For BaS (rock salt), the pressure is sought at which the linear thermal expansion coefficient at 300 K equals 11.01 ×10⁻⁶/K to within 0.09 ×10⁻⁶/K. The calculations use LDA in Quantum ESPRESSO 7.5. The runs are restricted to the settings 0, 0.5, 1 and 1.5 GPa. Intermediate values cannot be computed.

The first run, at 0 GPa, gives 11.65 ×10⁻⁶/K. The first value, obtained at the extreme setting, exceeds the target. Only one side is left open, and the next run, with 0.5 GPa, gives 10.98 ×10⁻⁶/K. This is within the tolerance, and the search ends here. By interpolation between the runs, the exact value of 11.01 ×10⁻⁶/K corresponds to about 0.478 GPa.